To identify which of 12 crystals that contain tantalum had a density of 13.106 g/cm³ within 0.200 g/cm³, the candidates were calculated individually with r2SCAN in VASP 6.6.1. The table below gives the known mean atomic mass of each candidate.

<table>
<tr><th>candidate</th><th>mean atomic mass (u)</th></tr>
<tr><td>Hf2TaAlO8 (I-4)</td><td>58</td></tr>
<tr><td>TaMoSi3Ge (Amm2)</td><td>72</td></tr>
<tr><td>Ta3NbC2 (P2_1/m)</td><td>110</td></tr>
<tr><td>Zr2TaMoC4 (C2/m)</td><td>63</td></tr>
<tr><td>TaSbO5 (Cmcm)</td><td>55</td></tr>
<tr><td>TiTaNbCo9 (P4mm)</td><td>71</td></tr>
<tr><td>TaNb3As2N2 (Cm)</td><td>80</td></tr>
<tr><td>TaGe (rock salt)</td><td>127</td></tr>
<tr><td>Ta2NbC3 (C2/m)</td><td>82</td></tr>
<tr><td>TiTa (CsCl type)</td><td>114</td></tr>
<tr><td>Ta3Nb2C5 (R-3m)</td><td>79</td></tr>
<tr><td>TaNbN2 (Pmmn)</td><td>75</td></tr>
</table>

The choice of candidates was guided by earlier results for crystals that contain tantalum, in which the density was mostly higher where the mean atomic mass was higher. The first candidate was Ta3Nb2C5, whose density came out as 11.626 g/cm³. As the value fell short of the target, the next candidate was Ta2NbC3, whose mean atomic mass was higher at 82 u. The result was 12.145 g/cm³. To raise the result, a candidate with a higher mean atomic mass was selected, namely Ta3NbC2 (110 u). It gave 13.134 g/cm³. The value agreed with the target of 13.106 g/cm³, so this crystal was taken as the one sought.